Which of 10 crystals of four elements has a minimum direct gap of 1.9 eV within 0.1 eV? Candidates calculated in turn with LDA using SIESTA 5.4.2. Input structures: relaxed with PBEsol.

Listed below: candidates and mean atomic mass (known beforehand).

| candidate | structure | mean atomic mass (u) |
|---|---|---|
| Na2LiCuS2 | P-6m2 | 30.10 |
| YScGaN3 | P3m1 | 40.93 |
| AlGa4As3P2 | I-4m2 | 59.26 |
| CaZrMoO6 | P312 | 35.92 |
| Mg2SiSnO6 | R3 | 29.14 |
| Cs4CuRhC4 | P-3m1 | 74.61 |
| LiGaW2O8 | P2/c | 47.69 |
| Sc2AlGaO6 | Cm | 28.26 |
| Sc4GaInN6 | Pm | 37.37 |
| Mg6Zn2Te7Se | Imm2 | 78.05 |

Among crystals of four elements, those with a higher mean atomic mass have mostly had a smaller minimum direct gap in earlier results, so the search uses mean atomic mass as a guide.

1. The first candidate, Mg2SiSnO6, gives 3.6 eV.
2. Too high, so the search moves to a higher mean atomic mass. AlGa4As3P2, with 59.26 u, gives 1.2 eV.
3. Linear estimate: mean atomic mass about 50.48 u. Closest remaining candidate LiGaW2O8 (47.69 u): 3.1 eV.

After three runs, the search ends here. Judging by the results to date and the rule used to choose candidates, the mean atomic mass of the wanted crystal should lie between 47.69 u and 59.26 u, but no remaining candidate has a mean atomic mass in that interval. The nearest was AlGa4As3P2, with 1.2 eV.